### Searching crystals of space group I4/mmm for a target elastic constant C12

Goal: among 11 crystals of space group I4/mmm, one with an elastic constant C12 of 91.8 GPa, within 9.0 GPa. Candidates run one by one with MACE-MPA-0 in MACE 0.3.16. Earlier calculations give the volume per atom of each candidate:

<table>
<tr><th>candidate</th><th>volume per atom (Å³)</th></tr>
<tr><td>ThCo2Si2</td><td>15.6</td></tr>
<tr><td>Fe5Ni4</td><td>11.6</td></tr>
<tr><td>TaV4C5</td><td>9.5</td></tr>
<tr><td>Ni2IrSi6</td><td>14.2</td></tr>
<tr><td>Nb3Ni4</td><td>14.1</td></tr>
<tr><td>Mg3H2Cl4</td><td>22.4</td></tr>
<tr><td>TiNb2CN2</td><td>10.7</td></tr>
<tr><td>LiAu8</td><td>17.6</td></tr>
<tr><td>Fe2Ni3</td><td>11.3</td></tr>
<tr><td>NiCu2Ru</td><td>12.3</td></tr>
<tr><td>K2SrSb2O7</td><td>15.0</td></tr>
</table>

Earlier results for crystals of space group I4/mmm show that those with a larger volume per atom mostly have a lower elastic constant C12. This guides the choice. The first candidate, Ni2IrSi6, gives 132.1 GPa. This is too high, so a crystal with a larger volume per atom is taken next: ThCo2Si2, whose volume per atom is 15.6 Å³. It gives 91.5 GPa. That meets the target. The search ends with this crystal after two runs.